To find the biaxial strain in the (001) plane that brings the volume per atom of CuAgS (Cmcm) to 17.10 Å³ (within 0.03 Å³), I ran a series of PBEsol calculations with VASP. You can't pick an arbitrary value here. Runs are possible only at -3, -2, -1 and 0 %.

The first run, at 0 %, gives 17.62 Å³. At this point the result is too high. The physics helps here: stretching a crystal usually gives it more volume. So -2 % is the sensible next step, and it returns 17.27 Å³. The linear estimate through the last two runs is about -3.0 %. Running the nearest setting, -3 %, gives 17.09 Å³. That is within the tolerance, so the search stops here.